### Target energy above the undeformed crystal of CsSnI3 (cubic perovskite) by varying the uniaxial strain along z

We searched for the uniaxial strain along z that brings the energy above the undeformed crystal of CsSnI3 (cubic perovskite) to 4.4 meV/atom within 0.4 meV/atom, using LDA in the unnamed code. Runs are available only at -3, -2.4, -1.8, -1.2 and −0.6 %.

The first run, at −0.6 %, gives 0.3 meV/atom. Because the energy rises as the crystal is deformed further, a result that is too low points to −1.8 %. That run gives 2.5 meV/atom.

Continuing in the same direction to −2.4 % gives 4.6 meV/atom, since the last step was not enough. That is within tolerance, so no further run is needed. The search took three runs.

All runs, in the order made:

```json
[
  {"strain (%)": -0.6, "energy above the undeformed crystal (meV/atom)": 0.3},
  {"strain (%)": -1.8, "energy above the undeformed crystal (meV/atom)": 2.5},
  {"strain (%)": -2.4, "energy above the undeformed crystal (meV/atom)": 4.6}
]
```